We searched for the biaxial strain in the (0001) plane that brings the maximum zone-centre phonon frequency without LO shift of NbN (NiAs type) to 645.50 cm⁻¹ within 1.00 cm⁻¹, using PBEsol in the unnamed plane-wave code. The calculations are limited to -0.8, 0, +0.8 and +1.6 %.

Starting at 0 %, we obtain 661.65 cm⁻¹. The value is too high. With only one point, the direction is unclear, so we try -0.8 %, which gives 669.75 cm⁻¹. A straight line through the last two runs reaches the target near +1.60 %. The nearest available setting, +1.6 %, gives 646.19 cm⁻¹. That is within tolerance, so no further run is needed. The search took three runs.